The question was at which strain along [1-100] under uniaxial stress the mean nearest-neighbour distance of TiVCN (R3m) reaches 2.0934 Å, within 0.0003 Å. It was answered by calculations with PET-OMat-S in UPET 0.3.1. Runs can only be carried out at the following settings: -2, -1, 0, +1 and +2 %.

First, a run at 0 % was made, giving 2.0929 Å. Because the result so far was too low and stretching a crystal usually moves its atoms apart, +2 % was chosen next. It gave 2.0945 Å.

By a linear estimate through the last two runs, about +0.6 % would be needed. At +1 %, the nearest setting available, 2.0936 Å was obtained. This agrees with the target of 2.0934 Å within the tolerance. In total, three runs were made.

The table below gives every run mentioned above, in the sequence in which it was carried out.

```
strain (%),mean nearest-neighbour distance (Å)
0,2.0929
2,2.0945
1,2.0936
```